Target: elastic constant C33 of 453 GPa, tolerance 20 GPa, among 15 crystals of space group P4/mmm. Elastic constant C33 is computed per candidate, using r2SCAN in GPAW. Volume per atom of the candidates, from earlier calculations:

| candidate | volume per atom (Å³) |
|---|---|
| TiIn | 18.9 |
| NaPb | 27.7 |
| Li2IBr | 24.3 |
| TaNbSi2 | 16.9 |
| MnGa2 | 16.3 |
| HfAl | 18.7 |
| CoRu2W | 13.3 |
| CsZn4AsP2 | 22.0 |
| HfTaSi2 | 18.0 |
| LiSb | 21.7 |
| HfIr | 17.3 |
| ZrAl | 19.2 |
| ZrTaC2 | 12.0 |
| VIr | 13.7 |
| RbTlH2 | 20.6 |

For crystals of space group P4/mmm, a larger volume per atom has mostly gone with a lower elastic constant C33 in earlier results. That trend steers the selection.

1. The first crystal calculated is ZrTaC2, with an elastic constant C33 of 605 GPa.
2. The result is above target, so MnGa2, with a larger volume per atom of 16.3 Å³, is next. It gives 285 GPa.
3. The last two points, joined by a straight line, reach the target at volume per atom ≈ 14.0 Å³. Next VIr (13.7 Å³): 439 GPa.

Result for VIr, 439 GPa, satisfies the target of 453 GPa after three runs.